### Lattice parameter a of FeAs2 (Pnnm) as a function of pressure

Which pressure brings the lattice parameter a of FeAs2 (Pnnm) to 5.235 Å? We accept results within 0.008 Å. Each run is done with CP2K at the rev-vdW-DF2 level. Runs can be done at 0, 5, 10 and 20 GPa and nowhere else. Any answer has to come from one of these settings.

We start at 0 GPa. The result is 5.319 Å. The search stands at a value that is too high. It is known that pressure usually shortens the lattice parameters. Following that, the next setting is 10 GPa. It gives 5.233 Å. That is close enough to 5.235 Å. We stop after two runs. For exactly 5.235 Å, interpolation gives a setting of about 9.77 GPa.